The aim is to identify, among 11 crystals of two elements, a crystal whose band gap is 5.05 eV within 0.20 eV. Calculations with r2SCAN+rVV10 in the unnamed plane-wave code are performed on one candidate at a time.

The following table lists the candidates together with their mean atomic mass, which is already known.

| candidate | structure | mean atomic mass (u) |
|---|---|---|
| BeO | wurtzite | 12.5 |
| Al2O3 | Cmc2_1 | 20.4 |
| MgSe | wurtzite | 51.6 |
| SiO2 | R32 | 20.0 |
| NiSi2 | fluorite | 38.3 |
| SrO2 | Pnma | 39.9 |
| SnS | Cmcm | 75.4 |
| PbTe | Pnma | 167.4 |
| CdSe | Fm-3m | 95.7 |
| SrCl2 | R3m | 52.8 |
| CuCl2 | C2/m | 44.8 |

For crystals of two elements, the band gap has been found in most cases to decrease as the mean atomic mass increases, which informs the selection of the next candidate.

The search begins with MgSe, for which the calculation gives 3.34 eV. Since the value falls short of the target, the search turns to a crystal with a lower mean atomic mass, namely Al2O3 (20.4 u). The result is 4.93 eV. This crystal is therefore the one sought, and the search concludes.